The question addressed here is at which biaxial strain in the (010) plane the density of Na2CO3 (C2/m) reaches 2.553 g/cm³, within 0.006 g/cm³, and calculations with VASP 6.6.1 at the r2SCAN level are used to answer it. Because runs can be performed only at -1, 0, +1 and +2 %, the discussion that follows is confined to these settings.

Starting at 0 %, one obtains 2.629 g/cm³. The result so far was too high, and since stretching a crystal usually lowers its density, the next run used +1 %, which gave 2.591 g/cm³. On a linear estimate the target lies at about +2.0 %, and at +2 %, the nearest setting available, one obtains 2.554 g/cm³. Since this meets the target of 2.553 g/cm³ within the tolerance, the search ended here, having required three runs in all.